### Matching a desired minimum optical phonon frequency across crystals that contain gold

To find which of 15 crystals that contain gold reaches a minimum optical phonon frequency of 72 cm⁻¹ within 3 cm⁻¹, the candidates are calculated one after another with Quantum ESPRESSO at the PBEsol level. Previous calculations have established the volume per atom for each candidate, and the table that follows gathers these results.

```
candidate           volume per atom (Å³)
CsAuTe (Pmma)                      38.27
CaAu2Si2 (I4/mmm)                  18.50
AlAuO2 (P6_3/mmc)                  11.10
ZrInAu2 (Heusler)                  18.90
SrAuSb (P6_3/mmc)                  27.26
Sr2AuAs (Heusler)                  26.43
CsAuCl3 (I4/mmm)                   28.98
ScAuS2 (R-3m)                      22.01
Li2AuGe (F-43m)                    14.50
AuSn (NiAs type)                   22.49
Au4SO (P-43m)                      20.02
CsAu3Se2 (P-3m1)                   29.41
Ba2AuClO2 (R-3m)                   25.48
Au4BrN (P-43m)                     22.03
Co3Au (Cu3Au type)                 12.13
```

Earlier results for crystals that contain gold point to a common trend: where the volume per atom is larger, the minimum optical phonon frequency is mostly lower. This relation guided the choice of candidates. Beginning with SrAuSb, one obtains a minimum optical phonon frequency of 20 cm⁻¹. Because the last value is too low, Li2AuGe is chosen next for its smaller volume per atom of 14.50 Å³, yielding 128 cm⁻¹. On a linear estimate from the two latest results, the target corresponds to a volume per atom of roughly 21.12 Å³, so ScAuS2 (22.01 Å³), the closest of those left, is calculated next and yields 72 cm⁻¹. This value matches the target of 72 cm⁻¹ within the tolerance, so this crystal is the one sought.